### Searching crystals that contain silicon for a target effective hole mass

Which of 9 crystals that contain silicon has an effective hole mass of 1.7 mₑ, within 0.1 mₑ? We answer this one candidate at a time. Each calculation uses r2SCAN in the unnamed code. The band gaps below are taken from earlier calculations, one per candidate.

| candidate | structure | band gap (eV) |
|---|---|---|
| HfSiO4 | Cmmm | 2.42 |
| MgCu2SiS4 | I-42m | 2.12 |
| Hf2SiGeO8 | I-4m2 | 5.69 |
| Hf2SiSnO8 | Immm | 2.75 |
| GaAuSiSe4 | I-4 | 1.50 |
| LaNbSi2O8 | I-4m2 | 2.65 |
| Ag2SiTe3 | Cmc2_1 | 0.82 |
| CdSiAs2 | I-42d | 1.09 |
| Si2SnC | Pmn2_1 | 0.48 |

The choice rests on earlier results for crystals that contain silicon. There, a larger band gap mostly comes with a larger effective hole mass.

LaNbSi2O8 is calculated first. Its effective hole mass is 1.3 mₑ. The value is too low. We choose Hf2SiSnO8, whose band gap is larger, at 2.75 eV. It returns 1.6 mₑ. That is the crystal we wanted. The search took two runs.